# Screening crystals of three elements for a target transverse speed of sound

Which of 11 crystals of three elements has a transverse speed of sound of 3.20 km/s, within 0.10 km/s? We calculate the transverse speed of sound with SevenNet-0+D3(BJ) in SevenNet, one candidate at a time.

Each candidate comes with a known mean atomic mass, shown in this table.

```
candidate  structure  mean atomic mass (u)
Al2InP3         Imm2                  43.6
SrTeO3        P2_1/m                  52.6
NaNbO3           R3c                  32.8
TaGaO4          P2/c                  52.4
GaAlN2          P3m1                  31.2
BSbO4            I-4                  32.8
Sc3AlO6           R3                  25.8
Hf5SiN8        F-43m                  73.8
Al5Sb4As        Imm2                  69.7
TaGaO4          C2/m                  52.4
TiSiO4         F-43m                  23.3
```

For crystals of three elements, a higher mean atomic mass mostly goes with a lower transverse speed of sound, according to earlier results. This helps us decide which candidate to try.

The first candidate is SrTeO3, and its transverse speed of sound comes out as 1.96 km/s. The value is too low, so we choose Sc3AlO6, which has a lower mean atomic mass of 25.8 u. The calculation gives 4.66 km/s. Drawing a straight line through the last two points, we expect the target at a mean atomic mass of about 40.3 u. We pick Al2InP3, whose mean atomic mass of 43.6 u is nearest, and get 3.08 km/s. We need a higher result, which points to a lower mean atomic mass. NaNbO3, with 32.8 u, gives 3.14 km/s. The result is within the tolerance, and this crystal is the one the search was after.